# Biaxial strain in the (001) plane and the density of PbTe (NiAs type)

At which biaxial strain in the (001) plane does the density of PbTe (NiAs type) reach 7.96 g/cm³, within 0.02 g/cm³? Calculations with PET-MAD-S 1.6 in UPET answer this. The available settings are -4.5, -3, -1.5 and 0 %. No others can be used.

At −3 %, the first run yields 8.10 g/cm³. The value so far is too high. It is known that stretching a crystal usually lowers its density. The next run therefore used 0 % and gave 7.84 g/cm³. The last two runs suggest, on a straight line, about −1.4 %. So the next run is at −1.5 %, the nearest setting. It gives 7.97 g/cm³. The result lies within the tolerance. No further runs are needed.